Search over biaxial strain in the (110) plane for the target strain normal to the plane of GaN (rock salt)

At which biaxial strain in the (110) plane does the strain normal to the plane of GaN (rock salt) reach 0.55 %, within 0.08 %? We answer this with HSE06 calculations in VASP 6.6.1. The search is limited to the settings -1.5, -0.75, +0.75 and +1.5 %.

A first run at +1.5 % returns -0.62 %. The current result is too low, and a crystal that is stretched in a plane usually gets thinner across it. The next run therefore uses +0.75 % and yields -0.32 %. The last two runs, joined by a straight line, point to roughly -1.43 %. At -1.5 %, the nearest available setting, the result is 0.72 %. The next run goes to -0.75 %, inside the interval from -1.5 % to +0.75 % that contains the target. It returns 0.34 %. Between -1.5 % and -0.75 % there is no further setting, and the target of 0.55 % sits between their results. Neither is within the tolerance. The search reports -1.5 % as the closest, at 0.72 %, and estimates by a straight line that the target lies near -1.16 %.